Here the aim is to find, among 12 crystals of space group Imm2 that contain carbon, one with a bulk modulus of 57 GPa, within 9 GPa. The calculations use PET-OMat-S in UPET and cover one candidate at a time.

The following table collects known values. It lists the formation energy of each candidate, as found in earlier calculations.

| candidate | formation energy (eV/atom) |
|---|---|
| TaNb2CN2 | -0.87 |
| HfTi4C2N3 | -1.45 |
| GePb3C2 | 1.11 |
| TaNbVC3 | -0.51 |
| TaNbCrC3 | -0.29 |
| Ti3MoCN | -0.83 |
| Hf2NbCN2 | -1.35 |
| SiGe8C | 0.25 |
| Si4GeSnC4 | 0.22 |
| ZrHf2CN2 | -1.58 |
| MoSi2C3 | 0.23 |
| TiTa3NbC5 | -0.70 |

Earlier work on crystals of space group Imm2 that contain carbon gives a rule. A higher formation energy mostly means a lower bulk modulus. The search follows this rule.

The search begins with HfTi4C2N3, which gives 254 GPa. Since this is too high, SiGe8C is chosen next. Its formation energy, 0.25 eV/atom, is higher. It gives 70 GPa. This is too high. So the next candidate should have a higher formation energy. It is GePb3C2, with a formation energy of 1.11 eV/atom. It gives 60 GPa. That matches the target. No further crystal needs to be checked.